**Target mean nearest-neighbour distance of MgO (rock salt): determination of the biaxial strain in the (110) plane**

Calculations with MACE-MPA-0 in MACE determine the biaxial strain in the (110) plane at which the mean nearest-neighbour distance of MgO (rock salt) comes to 2.139 Å, within 0.001 Å. The accessible settings are limited to -0.8, 0, +0.8 and +1.6 %.

Starting at 0 % gives 2.128 Å. With the value too low and given that stretching a crystal usually moves its atoms apart, the next run uses +0.8 %. It gives 2.133 Å.

By a straight line through the last two results, the target lies at about +1.76 %. Run at the nearest setting, +1.6 %: 2.139 Å. This meets the target within the tolerance, and no further runs are needed.

Below, the same runs appear in the order in which they were carried out.

```
strain (%),mean nearest-neighbour distance (Å)
0,2.128
0.8,2.133
1.6,2.139
```